**Finding the biaxial strain in the (001) plane at which Sr3CaSe4 (Cmmm) reaches a target volume per atom**

We seek the biaxial strain in the (001) plane at which the volume per atom of Sr3CaSe4 (Cmmm) reaches 30.1 Å³ within 0.1 Å³, using calculations with PBE in GPAW. Runs exist for -2.4, -1.6, -0.8 and 0 % and for no other setting.

We start at -2.4 %, which gives 29.1 Å³. The result is too low. It is known that stretching a crystal usually gives it more volume, which points to -1.6 %. The run at -1.6 % gives 29.4 Å³. From a straight line through the last two results, the target lies at about +0.27 %. We run at 0 %, the nearest setting available, and obtain 30.1 Å³. The target of 30.1 Å³ is thus met within tolerance, after three runs.